At which biaxial strain in the (110) plane does the electronic permittivity of GaP (zinc blende) come to 9.248, within 0.010? This is determined here by calculations with r2SCAN+D3(BJ)-ATM, carried out in the unnamed code. Only the settings -1, 0, +1 and +2 % were available for the runs.

The search begins at 0 %, with a result of 9.308. This is too high, and a single run does not show which direction to go, so a second run is made at +1 %. It gives 9.395.

According to a straight line through the previous two runs, the target lies at about −0.7 %. At −1 %, the setting closest to this, the calculation gives 9.249. The value is close enough to the target, and the search ends after three runs.